Goal: find the strain along [0001] under uniaxial stress at which TiTaCo8Cu2 (R3m) has a maximum atomic spin moment of 1.03 μB within 0.01 μB, using PBE calculations in VASP 6.6.1. Structures used here were relaxed beforehand with PBEsol. Runs are possible only at -3, -2, -1 and 0 %.

At 0 %, the first run gives 0.96 μB. A first run at the outermost setting fell short, giving a value that was too low. Settings on the opposite side are all that remain. At −1 %, the result is 0.99 μB. Drawing a straight line through the last two points puts the target near −2.3 %, so −2 % comes next and gives 1.03 μB. The target of 1.03 μB is met within the tolerance, and the search is complete after three runs.